### Matching a set value of band gap in a screen of crystals that contain hafnium

The search concerned 16 crystals that contain hafnium. A band gap of 3.93 eV, with a tolerance of 0.20 eV, was to be found, and the candidates were calculated one at a time at the TPSS level with VASP.

The formation energy of each candidate is known from earlier calculations and is listed below.

| candidate | structure | formation energy (eV/atom) |
|---|---|---|
| Sr2ZrHfO6 | I4/m | -3.411 |
| Hf2GeN4 | P-3m1 | -0.750 |
| HfTaC2 | P4/mmm | -0.938 |
| HfVFe2 | Heusler | -0.155 |
| HfS2 | Pca2_1 | -1.493 |
| ZrHfTi6O16 | Pmmm | -3.142 |
| HfN | wurtzite | -1.298 |
| HfSi2C3 | P6_3mc | -0.161 |
| Y4Hf3SnO14 | R-3m | -3.395 |
| HfV2 | cubic Laves | 0.035 |
| Ba3HfTi2O9 | Amm2 | -3.287 |
| ZrHf2AsC | R3m | -0.716 |
| Li5HfAs2N | P4/mmm | -0.802 |
| SrHfO3 | R-3c | -3.459 |
| HfTaB2 | P4/mmm | -0.567 |
| BaSrHfTiO6 | Pmm2 | -3.316 |

In earlier results for crystals that contain hafnium, candidates with a higher formation energy mostly showed a smaller band gap. The search is directed accordingly.

A first calculation for Ba3HfTi2O9 gave 2.49 eV. The value falls short of the target. Accordingly, SrHfO3, whose formation energy is lower at -3.459 eV/atom, was calculated next and yielded 4.22 eV. A result above the target was obtained, so Y4Hf3SnO14 was selected, having a higher formation energy of -3.395 eV/atom. The calculation gave 3.61 eV. Since the last result was too low, a candidate with a lower formation energy was taken. For Sr2ZrHfO6 (-3.411 eV/atom), 3.95 eV was obtained. This crystal is therefore the one that was sought, and the search is ended.